Finding the biaxial strain in the (0001) plane at which CsLaS2 (R-3m) reaches a target mean nearest-neighbour distance

This section seeks the biaxial strain in the (0001) plane that brings the mean nearest-neighbour distance of CsLaS2 (R-3m) to 3.0876 Å, within 0.0020 Å. The calculations are done with PBE in GPAW. Within this work, runs are possible at 0, +1, +2 and +3 % and at no other settings.

First, +2 % is tried, giving 3.1113 Å.

It is known that stretching a crystal usually moves its atoms apart. With the present value too high, the next run therefore uses 0 %, which yields 3.0879 Å.

With this value inside the tolerance, the search is complete after two runs.